**Tuning the minimum direct gap of Si5GeN8 (Pm) by biaxial strain in the (001) plane**

The target is a minimum direct gap of 5.493 eV for Si5GeN8 (Pm), within 0.010 eV. We calculate with HSE06@PBE in GPAW to locate the biaxial strain in the (001) plane that gives it. We take the crystal structures as relaxed with PBEsol and do not relax them again. Runs are available at 0, +0.75, +1.5 and +2.25 % and at no other setting.

We start at 0 % and obtain 5.787 eV. The opening run at the edge of the range returns a value above the target. That leaves settings on one side only, and +0.75 % comes next, with a result of 5.703 eV. The linear estimate from the last two runs points to about +2.63 %, so we run at +2.25 %, the closest available setting. It yields 5.490 eV. With this the search reaches 5.493 eV within the tolerance and stops.